The task is to find the strain along [100] under uniaxial stress for which the band gap of ScAlIn2O6 (Cm) equals 2.106 eV, allowing 0.006 eV. Runs are done with LDA in CP2K 2026.2. Before these runs the structures were relaxed with a different method, PBE. Only -3, -2, -1 and 0 % can be run, and nothing else is available.

Run 1, at -3 %, gives 2.123 eV. An end setting was used first and its value is too high. Only one side is left to search, and -2 % comes next, with 2.095 eV. No setting meets the tolerance. -3 % and -2 % are neighbours and the target of 2.106 eV lies between their results, but neither is close enough. Closest is -2 %, at 2.095 eV. A straight line between the two reaches the target at about -2.4 %.